The objective was a density of 12.632 g/cm³ (tolerance 0.005 g/cm³) for Ag3Au3Sn2 (Pmm2), adjusted through the strain along [010] under uniaxial stress. Runs were done in GPAW 26.7.0 with PBEsol. No runs could be made outside the settings -1.6, -0.8, 0, +0.8 and +1.6 %.

Run one was done at 0 % and gave 12.663 g/cm³.

The last result was too high. The next setting, +0.8 %, was chosen on the side indicated by the fact that stretching a crystal usually lowers its density. It gave 12.634 g/cm³. The result met the target of 12.632 g/cm³ within the tolerance, so no further runs were made.